We have 10 crystals that contain lithium and want one with a shear modulus of 26.2 GPa, give or take 1.0 GPa. Each candidate gets its own PET-OMat-S calculation in UPET. The table below shows the volume per atom of every candidate, taken from earlier calculations.

| candidate | volume per atom (Å³) |
|---|---|
| Li2Ga2SiGe (P-4m2) | 17.427 |
| LiY3Mg2Pd2 (R-3m) | 23.947 |
| Li2CuP (Cmcm) | 14.716 |
| LiPd2Bi (P4/mmm) | 17.937 |
| Li4VO4 (I-4) | 12.829 |
| Li6Sb2SeS5 (P1) | 21.217 |
| LiAg3Pt2H4 (C2) | 11.751 |
| Li2TaCo3O8 (R-3m) | 9.890 |
| Li3Au5 (P3m1) | 17.057 |
| Li2InSb (P4/mmm) | 20.542 |

Earlier data on crystals that contain lithium suggest that the volume per atom and the shear modulus move apart: a larger volume per atom mostly comes with a lower shear modulus. The choice of candidates follows this.

The search starts with Li2TaCo3O8. Its shear modulus is 62.7 GPa.

To bring the value down, we try Li6Sb2SeS5, with a volume per atom of 21.217 Å³, which is larger. It returns 17.9 GPa.

On a straight line, the target sits at a volume per atom around 19.118 Å³. We pick LiPd2Bi, whose volume per atom of 17.937 Å³ comes closest, and obtain 16.5 GPa.

The value for LiPd2Bi moves the wrong way. Other factors besides the volume per atom are at work, so we keep searching. Since the value lies below the target, we choose Li2CuP for its smaller volume per atom, 14.716 Å³. Its result is 26.6 GPa.

That matches the target of 26.2 GPa, and the search ends after four runs.